Runs with SevenNet-l3i5 in SevenNet are used to find the strain along [001] under uniaxial stress that brings the volume per atom of VCrO4 (Cmmm) to 10.12 Å³, within 0.01 Å³. Calculations are available only at -3, -2, -1 and 0 %.

At -1 %, the first run gives 10.19 Å³. So far the result is too high, and stretching a crystal usually gives it more volume. The search therefore continues with -2 %, giving 10.15 Å³. Through the last two results, a straight line meets the target at about -2.8 %, so the next run is at -3 %. It gives 10.12 Å³. This meets the target of 10.12 Å³ within the tolerance after three runs.